Finding the pressure that gives WMo (Cmme) a target mean nearest-neighbour distance

The target is a mean nearest-neighbour distance of 2.70 Å for WMo (Cmme), within 0.01 Å. We calculate with PET-OMat-S in UPET to locate the pressure that gives it. Runs are available at 0, 3, 6 and 12 GPa and at no other setting.

We start at 0 GPa and obtain 2.74 Å. It is known that pressure usually brings the atoms closer together. As the present result is too high, the search continues with 6 GPa and finds 2.72 Å. The last two runs define a straight line that hits the target at about 12.0 GPa. We calculate at the nearest available setting, 12 GPa, which gives 2.70 Å. The value is close enough to the target, so the search concludes after three runs.

We collect all runs in the following table, in the order in which they are made.

```
pressure (GPa)  mean nearest-neighbour distance (Å)
0                                              2.74
6                                              2.72
12                                             2.70
```